A search over crystals of space group Imm2 that contain oxygen for a given band gap

Calculations with PBE in CP2K 2026.2 are used to identify which of 14 crystals of space group Imm2 that contain oxygen has a band gap of 1.3 eV, to within 0.1 eV. They are done one candidate at a time.

The mean nearest-neighbour distance of each candidate is known from earlier calculations and is listed in the following table.

| candidate | mean nearest-neighbour distance (Å) |
|---|---|
| Si3Ge2O10 | 1.654 |
| Al2SnPbO6 | 1.983 |
| BaSrPb2O6 | 2.291 |
| TiAl2PbO6 | 1.944 |
| Cd6SiGeO2 | 2.469 |
| KScCuO3 | 2.011 |
| BaRu2PbO6 | 2.150 |
| Sr6SiGeO2 | 2.699 |
| BaCaZr2O6 | 2.199 |
| CaRu2PbO6 | 2.095 |
| CaTi2PbO6 | 2.018 |
| Si3Sn2O10 | 1.695 |
| Hf2TiSnPb4O12 | 2.091 |
| CaMgTi2O6 | 1.985 |

For crystals of space group Imm2 that contain oxygen, earlier results indicate that a larger mean nearest-neighbour distance mostly goes with a smaller band gap, and the choice of candidates is guided by this.

The calculation for BaRu2PbO6, the first candidate, yields 0.0 eV.

The result falls short of the target. The next candidate therefore has a smaller mean nearest-neighbour distance: TiAl2PbO6 (1.944 Å), which gives 1.3 eV.

With this value the target of 1.3 eV is met within the tolerance, and this crystal is taken as the one sought.